The task was to find which of 14 crystals that contain hafnium had a longitudinal speed of sound of 5.04 km/s, within 0.10 km/s. The longitudinal speed of sound was calculated with PBEsol in VASP for one candidate at a time.

The table below lists the mean nearest-neighbour distance of each candidate, taken from earlier calculations.

```
candidate    structure  mean nearest-neighbour distance (Å)
LaHfN2            R-3m                               2.3328
ZrHf3N4          Pm-3m                               2.2533
La2HfPbO6          R-3                               2.1751
Hf3SiN4          Pm-3m                               2.2383
HfSiGe2O8         Immm                               1.8527
ZrHfTiSiO8         I-4                               1.8171
HfTiSi        P6_3/mmc                               2.6560
Zr2HfNbN4        P-6m2                               2.2302
BaHf2SnO6         Pmm2                               2.1512
HfCd            P4/nmm                               3.0411
Hf3VC4           Pm-3m                               2.2530
ZrHfS4          P2_1/m                               2.5427
ZrHf3Ni4Sn4      P-43m                               2.6134
ZrHfC2          P4/mmm                               2.3189
```

The choice was guided by earlier results for crystals that contain hafnium, in which a larger mean nearest-neighbour distance was mostly found together with a lower longitudinal speed of sound.

1. The search began with HfSiGe2O8. Its longitudinal speed of sound came out as 7.58 km/s.
2. Because the result was too high, the search turned to a larger mean nearest-neighbour distance. ZrHf3Ni4Sn4, with a mean nearest-neighbour distance of 2.6134 Å, gave 4.99 km/s.

This crystal was therefore the one sought, found after two runs.